This entry identifies which of 13 crystals of three elements has a volume per atom of 31.949 Å³, within 0.800 Å³. It calculates the volume per atom for one candidate at a time with rev-vdW-DF2 in Quantum ESPRESSO.

The candidates and their known mean atomic masses are as follows.

<table>
<tr><th>candidate</th><th>mean atomic mass (u)</th></tr>
<tr><td>Mo2Se3S (Imm2)</td><td>77</td></tr>
<tr><td>PbTe3S (Cm)</td><td>124</td></tr>
<tr><td>B3SbN2 (P31m)</td><td>30</td></tr>
<tr><td>WSeS (R3m)</td><td>98</td></tr>
<tr><td>ScB7N8 (Amm2)</td><td>15</td></tr>
<tr><td>CrNi2Se4 (P-42m)</td><td>69</td></tr>
<tr><td>ZnCuO2 (P4mm)</td><td>40</td></tr>
<tr><td>Ge3SnI8 (P-6m2)</td><td>113</td></tr>
<tr><td>WMo3Te8 (P-6m2)</td><td>124</td></tr>
<tr><td>Ge2SeS3 (P3m1)</td><td>53</td></tr>
<tr><td>ZrSO (P3m1)</td><td>46</td></tr>
<tr><td>SbSeI (Pnma)</td><td>109</td></tr>
<tr><td>RhAsSe3 (C2/m)</td><td>83</td></tr>
</table>

Among crystals of three elements, a higher mean atomic mass mostly goes with a larger volume per atom, according to earlier results. The search uses this to choose candidates.

The search starts with CrNi2Se4, whose volume per atom comes out at 21.181 Å³. Too low. A candidate with a higher mean atomic mass follows, namely Ge3SnI8 at 113 u, and yields 39.483 Å³. The last two results, joined by a straight line, point to a mean atomic mass of about 95 u. WSeS (98 u) lies nearest and gives 19.339 Å³. By a linear estimate, the target corresponds to a mean atomic mass of about 107 u. Of the candidates left, SbSeI with 109 u comes closest and returns 32.073 Å³. This crystal meets the target of 31.949 Å³, so no further candidate follows.